Question: at which strain along [1-100] under uniaxial stress does the density of MgHgTeSe (R3m) reach 5.85 g/cm³, within 0.01 g/cm³? Calculations with r2SCAN in VASP answer it. Settings are limited to -4.5, -3, -1.5 and 0 %.

The search starts at 0 %, which gives 5.79 g/cm³. The value so far is too low. Since stretching a crystal usually lowers its density, the next run uses -3 %, which gives 5.84 g/cm³. The target, 5.85 g/cm³, is reached within tolerance, so the search ends here after two runs.